This search aims to find which of 12 crystals of two elements reaches an entropy at 298 K of 16 J/(K·mol of atoms), to within 1 J/(K·mol of atoms). The calculations use PET-OMAD-S in UPET 0.3.1, one crystal after another. Each candidate's volume per atom has been calculated before, and those values are collected below.

| candidate | volume per atom (Å³) |
|---|---|
| In2Ru (Fddd) | 17.98 |
| ScAg2 (I4/mmm) | 17.99 |
| K2Se (antifluorite) | 36.76 |
| FeTe2 (Pnnm) | 20.61 |
| WC (WC type) | 10.32 |
| FeAs2 (Pnnm) | 14.77 |
| BeAu (CsCl type) | 12.57 |
| TaN (WC type) | 10.63 |
| HfAl3 (Cu3Au type) | 16.69 |
| Pd3Ru (Cu3Au type) | 14.18 |
| OsP4 (P2_1/c) | 15.27 |
| ZrOs2 (P6_3/mmc) | 16.45 |

Earlier results for crystals of two elements offer a useful guide: among them, a larger volume per atom mostly goes with a higher entropy at 298 K. That pattern shapes the choice of which candidate to try. The first candidate is FeTe2, and its entropy at 298 K comes out at 33 J/(K·mol of atoms). The value lies above the target. A smaller volume per atom is needed, and WC, with 10.32 Å³, gives 16 J/(K·mol of atoms). This is within the tolerance of the target value, so this crystal is the answer.